# The number of layers at which SnSeS (P3m1) reaches a chosen minimum direct gap

The question is which number of layers gives SnSeS (P3m1) a minimum direct gap of 1.19 eV, to within 0.03 eV, and it is answered by PBE+D3(BJ) calculations in GPAW. Calculations are available only at 1, 2, 3 and 4 layers, so the answer has to be chosen from among these settings.

A first calculation at 4 layers yields 0.82 eV. We started at one end of the available settings, and the value there is too low. Only the settings on the opposite side can help, so the next run uses 2 layers and yields 1.20 eV. That is close enough to the target, and the search is complete after two runs.